**Locating a desired formation energy among crystals that contain indium**

Among 16 crystals that contain indium, one with a formation energy of -0.6703 eV/atom, within 0.1000 eV/atom, was searched for by calculating candidates one by one with PBEsol in VASP 6.6.1.

Below, the candidates are listed together with their volume per atom, taken from earlier calculations.

| candidate | volume per atom (Å³) |
|---|---|
| Al5InSb2As4 (C222) | 25.8 |
| InBi (P2_1/m) | 29.2 |
| AlIn3Sb4 (Pm-3m) | 26.5 |
| Al2InSb2As (Cm) | 28.6 |
| GaInSbN (Pm) | 21.8 |
| Al2InB3N6 (P3m1) | 8.9 |
| In3BrO4 (P4/mmm) | 15.8 |
| LaInO3 (R-3c) | 13.9 |
| YInO3 (R32) | 13.6 |
| AlIn3As3P (Amm2) | 26.1 |
| Ga5InAs4P2 (Pm) | 22.7 |
| AlGaIn2S6 (R3) | 19.6 |
| Al2Ga2In2SbAs5 (C2) | 25.5 |
| InB4P5 (Cm) | 13.6 |
| Al2InBN4 (P-42m) | 10.2 |
| ZrInAu (half-Heusler) | 22.0 |

The choice of the next candidate was based on earlier results for crystals that contain indium, in which a larger volume per atom mostly accompanies a higher formation energy.

Starting with In3BrO4, we obtain a formation energy of -1.2533 eV/atom. Being too low, the value calls for a larger volume per atom. For AlGaIn2S6, with 19.6 Å³, the result is -0.6830 eV/atom. No other candidates were needed, because this crystal meets the target of -0.6703 eV/atom within the tolerance.